## Screening crystals with the bcc structure for a target Fermi velocity

Among 13 crystals with the bcc structure, one with a Fermi velocity of 2.9 ×10⁵ m/s, within 0.3 ×10⁵ m/s, is sought. The Fermi velocity is obtained with rev-vdW-DF2 in VASP 6.6.1, one candidate per run.

Earlier calculations give the volume per atom for every candidate, as shown in the following table.

| candidate | volume per atom (Å³) |
|---|---|
| Li | 20.4 |
| Ag | 17.3 |
| Rb | 85.6 |
| W | 15.8 |
| Ru | 13.9 |
| Cr | 11.2 |
| V | 13.2 |
| Mo | 15.6 |
| Cu | 11.8 |
| Co | 10.7 |
| Fe | 11.1 |
| Mn | 10.6 |
| Nb | 18.0 |

To steer the search, the trend from earlier results for crystals with the bcc structure is used. Where the volume per atom is larger, the Fermi velocity is mostly higher as well. Starting with Nb, the result is 5.5 ×10⁵ m/s. Above target. Next is Mn, chosen for its smaller volume per atom (10.6 Å³), with the result 2.8 ×10⁵ m/s. This crystal is the one that was looked for, and the search ends here.